From a set of 11 crystals of space group I4/mmm, a crystal with a maximum atomic spin moment of 3.77 μB (tolerance 0.10 μB) is sought. The calculations are carried out with r2SCAN+rVV10 in the unnamed plane-wave code, for one candidate at a time.

The density of states near the Fermi level of each candidate is known from earlier calculations and is listed below.

```
candidate,DOS within 0.2 eV of the Fermi level (states/eV per atom)
TiAl2Ir,0.601
PrNi2Si2,0.731
MnCo5Ni2,0.565
CrIn2F4,0.389
MnCo5Pd2,0.531
TiAl2Co,0.566
MnCo5Pt2,0.531
In2FeF4,0.549
LiNi8,1.151
Fe2PdPt5,0.695
PrNi2Sb2,1.348
```

For crystals of space group I4/mmm, previous results show a tendency for the maximum atomic spin moment to be smaller where the density of states near the Fermi level is higher. This is used to guide the search.

The search begins with MnCo5Ni2, for which the calculated maximum atomic spin moment is 3.44 μB.

This lies below the target. With its lower density of states near the Fermi level of 0.531 states/eV per atom, MnCo5Pd2 is calculated next and gives 3.75 μB.

This crystal therefore meets the target of 3.77 μB within the tolerance and is the one sought.